**Selecting from films that contain oxygen by electron affinity**

This search aimed to find, among 13 films that contain oxygen, one whose electron affinity came within 0.100 eV of 3.057 eV. Each candidate was calculated in turn with HSE06 using the unnamed code. The structures used here had previously been relaxed with PBE.

Before the search, the band gap of every candidate was available from earlier work, and these values were tabulated as follows.

| candidate | crystal structure | film | band gap (eV) |
|---|---|---|---|
| MgSnO3(11-20) | R-3 | 8.0 Å | 2.802 |
| GdScO3(100) | Pnma | 11.5 Å | 4.614 |
| SnO2(100) | P4_2/nmc | 10.8 Å | 1.629 |
| SrCaTi2O6(100) | I-42m | 10.9 Å | 4.098 |
| Mg3Zn2O5(001) | Immm | 15.1 Å | 2.743 |
| Sc2TaNbO8(010) | Cmmm | 10.4 Å | 3.437 |
| Mg2TiSnO6(0001) | – | 9 Å, Sn at the surface | 3.591 |
| SrTiO3(100) | I4/mcm | 5.6 Å | 4.661 |
| HfSnO4(010) | Cmmm | 10.4 Å | 2.867 |
| Mg2TiGeO6(0001) | – | 9 Å, Ge at the surface | 5.080 |
| MgZn3Cd2O6(100) | C2 | 15.2 Å | 2.219 |
| KBrO3(11-20) | R3m | 18.1 Å | 5.582 |
| Al2O3(100) | Pbcn | 3.5 Å | 4.616 |

For films that contain oxygen, a larger band gap had mostly coincided with a smaller electron affinity in earlier results, so candidates were selected with this in mind.

Starting with Mg3Zn2O5(001), the electron affinity was found to be 3.766 eV.

As the result lay above the target, Sc2TaNbO8(010) was taken next for its larger band gap of 3.437 eV, and it gave 4.673 eV.

The calculation for Sc2TaNbO8(010) did not follow the rule of thumb and led away from the target, so the band gap was not the only factor. Further candidates were then tried. As the result lay above the target, SrTiO3(100) was taken next for its larger band gap of 4.661 eV, and it gave 1.775 eV.

A straight line through the last two results gave about 4.120 eV for the band gap at the target. The candidate left closest to this was SrCaTi2O6(100), at 4.098 eV, and it gave 3.105 eV.

This crystal therefore matched the target of 3.057 eV, and the search was complete after four runs.